# Crystals of space group Fmm2 screened by band gap

The aim was to find which of 8 crystals of space group Fmm2 had a band gap of 2.725 eV, within 0.100 eV. The band gap was calculated with optB88-vdW in SIESTA, one candidate at a time. Before the search, the volume per atom of each candidate was known from earlier calculations. The values were these.

| candidate | volume per atom (Å³) |
|---|---|
| GaP | 24.793 |
| BN | 8.885 |
| Cs2AgAuBr3Cl3 | 30.457 |
| Si3Pb | 27.054 |
| Si3Ge | 22.917 |
| Si3C | 16.073 |
| Rb2Pt3Se2S2 | 25.716 |
| AlB2N3 | 10.111 |

Earlier results for crystals of space group Fmm2 had shown that those with a larger volume per atom mostly had a smaller band gap. This guided the choice of candidates.

The search started with Cs2AgAuBr3Cl3, for which the result was 0.000 eV.

The result fell short of the target, and Si3C, whose volume per atom was 16.073 Å³, was chosen for its smaller volume per atom. It gave 0.000 eV.

Since the value was below the target, the search moved to a smaller volume per atom with BN, at 8.885 Å³, which gave 3.236 eV.

From the last two results, a straight line gave a volume per atom of roughly 10.020 Å³ for the target. AlB2N3, with 10.111 Å³, was nearest among those left and gave 2.705 eV.

This crystal was the one sought, and no further candidates were examined.